### Strain along [001] under uniaxial stress required for a target uniaxial stress in SiO2 (Fd-3m)

We want to find the strain along [001] under uniaxial stress that brings the uniaxial stress of SiO2 (Fd-3m) to 1.10 GPa, within 0.10 GPa. The uniaxial stress is calculated with Vashishta, using LAMMPS. Calculations can be run only at the following settings: -2.4, -1.2, +1.2 and +2.4 %.

At -2.4 %, the first calculation gives -0.82 GPa. With the result too low, the choice of the next setting follows from the fact that more stretching needs more tensile stress. Running -1.2 % gives -0.44 GPa. Drawing a straight line through the last two results gives about +3.7 % for the target. The closest setting that can be run is +2.4 %. It gives 1.12 GPa. This is within the tolerance, so the search ends here after three runs.